The band gap of BP (zinc blende) should come to 1.622 eV, within 0.020 eV. The strain along [001] under uniaxial stress that achieves this is sought with HSE06 in the unnamed code. The available settings are -2.4, -1.6, -0.8 and 0 %, and nothing in between can be run.

Starting at 0 % yields 1.946 eV.
Already at an end of the range, the first run gave a value that is too high. That leaves settings on one side only. Next is -1.6 %, which gives 1.631 eV.
This lies within the tolerance. Done in two runs.